Calculations with PBEsol in VASP are used to find at which strain along [001] under uniaxial stress the volume per atom of AlInP2 (P-4m2) equals 22.90 Å³, within 0.01 Å³. Calculations are available only at 0, +1, +2 and +3 %.

Starting at 0 %, the result is 22.75 Å³. So far the value is too low. It is known that stretching a crystal usually gives it more volume, and this points to +2 % as the next setting. The calculation there gives 22.90 Å³. The target is reached within the tolerance, and the search finishes here.